Tuning the density of GaIn3Pt2 (P-4m2) by strain along [100] under uniaxial stress

We search for the strain along [100] under uniaxial stress that brings the density of GaIn3Pt2 (P-4m2) to 10.332 g/cm³. The tolerance is 0.005 g/cm³. All runs use PBE in VASP 6.6.1. The settings available for runs are -2, -1, 0, +1 and +2 %, and no others.

A run at 0 % comes first. It gives 10.302 g/cm³. The current value is too low. The next setting follows from physics, because stretching a crystal usually lowers its density. We choose −2 %. It yields 10.358 g/cm³.

A linear estimate from the last two runs points to about −1.1 %. We run at −1 %, the closest setting available. The result is 10.330 g/cm³. The tolerance is met, so the search ends. It took three runs in total.